Protocol: setting the lattice parameter c of BeSe (NiAs type) through the pressure

For BeSe (NiAs type), the pressure is to be found at which the lattice parameter c comes to 5.390 Å ± 0.006 Å. Each setting is calculated with LDA in VASP. We can perform runs at 0, 2, 4, 6 and 8 GPa, but at no other settings.

Run 1 is made at 0 GPa. It gives 5.469 Å. Because pressure usually shortens the lattice parameters, a result that is too high tells us which side to search next. The protocol takes 4 GPa and obtains 5.402 Å. The change was in the right sense but too small. A run further along, at 6 GPa, returns 5.372 Å. The search ends without a match. Between 4 GPa and 6 GPa there is no further setting, and the target of 5.390 Å lies between their results. Neither is close enough. The nearer result belongs to 4 GPa, namely 5.402 Å. Interpolating linearly, the target would be reached at about 4.8 GPa.

The table below lists all runs described above, in the order in which they were carried out.

```
pressure (GPa)	c (Å)
0	5.469
4	5.402
6	5.372
```